For Mg2ZnO3 (I4/mmm), we look for the biaxial strain in the (001) plane that brings the in-plane stress to -2.38 GPa, within 0.40 GPa. Each run uses SevenNet-0 in SevenNet. The settings we can actually compute are -1.6, -0.8, +0.8 and +1.6 %, and that is the full list.

Running first at +1.6 %, we get 3.80 GPa. Right now we are too high. Here the physics helps: more stretching needs more tensile stress. That points us to +0.8 %, which gives 1.97 GPa. We take a linear estimate through the last two runs: about -1.10 %. The nearest available setting, -0.8 %, gives -2.15 GPa. We now hit -2.38 GPa within the tolerance, which finishes the search after three runs.